# Finding a crystal with a chosen band gap among crystals that contain arsenic

Which crystal should we pick? The candidates are 10 crystals that contain arsenic. The goal is a band gap of 0.160 eV, within 0.030 eV. We compute the band gap of each candidate separately, with PBEsol in SIESTA 5.4.2. All structures had already been relaxed with PBE. The calculations here used those structures.

Each candidate's mean atomic mass is known in advance. The table gives it:

| candidate | structure | mean atomic mass (u) |
|---|---|---|
| Ga2In3As2P3 | Imm2 | 73 |
| Y2TaAsO8 | Cm | 47 |
| BaSrPd4As4 | C2/m | 95 |
| La2Au2SnAs | P-6m2 | 144 |
| Mg6BiSbAs2 | C2 | 63 |
| Al2B2Sb3As | R3m | 64 |
| Al2Ga2Sb3As | R3m | 79 |
| Ga6Sb2As3P | P3m1 | 76 |
| Al4SbAs3 | P-43m | 57 |
| AlInAs2 | R3m | 73 |

Here a rule from crystals that contain arsenic helps. As the mean atomic mass goes up, the band gap mostly goes down in these crystals. We choose accordingly. Candidate one is Mg6BiSbAs2, with a result of 0.510 eV. Since the value exceeds the target, the next candidate should have a higher mean atomic mass. This is Ga6Sb2As3P, at 76 u, which yields 0.000 eV. With the result below the target, the search moved to Ga2In3As2P3, whose mean atomic mass is lower at 73 u, and obtained 0.174 eV. That is our crystal. In total we made three runs.